Among 8 crystals that contain lead, a crystal with a shear modulus of 22.4 GPa, within 0.8 GPa, was sought. Candidates were calculated one after another using PET-MAD-S 1.6 in UPET.

Earlier calculations had already given mean nearest-neighbour distance for every candidate. These values are listed below.

| candidate | structure | mean nearest-neighbour distance (Å) |
|---|---|---|
| CaZrGa2Pb2 | Amm2 | 2.8884 |
| Si4GePb | Imm2 | 2.4435 |
| Rb2CdPbBr6 | P4/mmm | 3.0041 |
| Sn2Pb4TeSe2S3 | Cm | 2.8600 |
| Pb5Te2S3 | R-3m | 3.0619 |
| Si3Ge5SnPb | P1 | 2.4628 |
| Si4Ge4Sn3Pb | P1 | 2.4808 |
| SnPb6Se7 | R-3m | 3.0779 |

The choice was guided by earlier results for crystals that contain lead: in most of them, a larger mean nearest-neighbour distance came with a lower shear modulus. Starting with Pb5Te2S3, the result was 24.2 GPa. To bring the value down toward the target, SnPb6Se7 was taken next for its larger mean nearest-neighbour distance of 3.0779 Å. The result was 22.4 GPa. With a result within the tolerance around the target of 22.4 GPa, this crystal was taken as the match after two runs.